This workflow searches for the strain along a shortest lattice vector under uniaxial stress that brings the electron affinity of GeSnO4 (single layer) to 5.320 eV (tolerance 0.007 eV). Each run is an rSCAN calculation in VASP. Structural relaxation was carried out separately, using PBEsol, before the properties were calculated. Only the settings -1.6, -0.8, 0, +0.8 and +1.6 % are available for runs in this workflow.

Starting at 0 % gives a value of 5.386 eV.
The value is above the target. With only one point, the direction is not yet known, so the next run is at −1.6 %, giving 5.320 eV.
This lies within the tolerance, so the search ends.